### Screening crystals that contain gallium for a target band gap

This search looks among 12 crystals that contain gallium for a band gap of 1.46 eV within 0.20 eV. Candidates are taken one by one, and each is calculated with HSE06@PBE in GPAW 26.7.0. All calculations start from structures previously relaxed with r2SCAN.

The mean atomic mass of each candidate is already known and is listed below.

| candidate | structure | mean atomic mass (u) |
|---|---|---|
| GaBN2 | P-4m2 | 27 |
| Al2Ga3InAs6 | Cm | 69 |
| AlGa3Sb4 | P3m1 | 90 |
| Al6GaSbAs6 | Cm | 57 |
| Al3GaO6 | R3 | 25 |
| Ga5As4P | Imm2 | 68 |
| BaGa2Te4 | Cccm | 112 |
| Ga3As2P | Cc | 65 |
| AlGa2In2As5 | Cm | 77 |
| Al5GaSb2As4 | Pmm2 | 62 |
| AlGa5N6 | R3 | 38 |
| K2GaBO4 | F-43m | 28 |

For crystals that contain gallium, earlier results suggest that the band gap is mostly smaller where the mean atomic mass is higher. We use this as a guide.

First, BaGa2Te4 is calculated, with a result of 1.24 eV.

The result is too low. Going to a lower mean atomic mass leads us to AlGa2In2As5 (mean atomic mass 77 u), with a result of 0.89 eV.

This goes against the rule: AlGa2In2As5 is further from the target, not closer. The mean atomic mass evidently does not decide everything, and the search goes on. Since the result is below the target, the next candidate should have a lower mean atomic mass. We choose Al2Ga3InAs6 (69 u), which gives 1.24 eV.

From a straight line through the two most recent results, the target corresponds to a mean atomic mass of about 64 u. The closest remaining crystal is Ga3As2P (65 u), with a result of 1.71 eV.

Since the result is above the target, the next candidate should have a higher mean atomic mass. We choose Ga5As4P (68 u), which gives 1.50 eV.

This matches the target of 1.46 eV within the tolerance, so this crystal is the one we were looking for, found after five runs.